Which biaxial strain in its plane gives CoCl2 (single layer) the wanted maximum zone-centre phonon frequency without LO shift

We look for the biaxial strain in its plane that brings the maximum zone-centre phonon frequency without LO shift of CoCl2 (single layer) to 245.25 cm⁻¹ (tolerance 1.00 cm⁻¹), calculating with r2SCAN in the unnamed plane-wave code. Runs are restricted to 0, +1.2, +2.4 and +3.6 %, and no other settings can be requested.

We start at 0 % and obtain 265.02 cm⁻¹. +2.4 % is tried next and gives 251.23 cm⁻¹. It was the only direction left, because the first run used an extreme setting and its value was too high.

A linear estimate from the last two points puts the target near +3.4 %. We run at +3.6 %, the closest setting, and get 244.89 cm⁻¹. That is close enough to the target of 245.25 cm⁻¹, and no further runs are needed.

The following table gives every run from this page in the order it was made.

```
strain (%)  max. phonon at Γ, no LO shift (cm⁻¹)
0                                         265.02
2.4                                       251.23
3.6                                       244.89
```